Exercise: the biaxial strain in the (0001) plane that gives YAl2GaO6 (R32) a chosen minimum direct gap

The minimum direct gap of YAl2GaO6 (R32) is to reach 2.461 eV, within 0.030 eV, by a suitable choice of biaxial strain in the (0001) plane. Calculations with PBE in VASP 6.6.1 find it. The available settings are limited to 0, +1, +2 and +3 %.

The first run, at 0 %, gives 2.831 eV.

Since the first run sat at the end of the range and came out too high, the search can move in one direction only. Step: +2 %, giving 2.443 eV. The result meets the target 2.461 eV within the tolerance, so no further run is needed.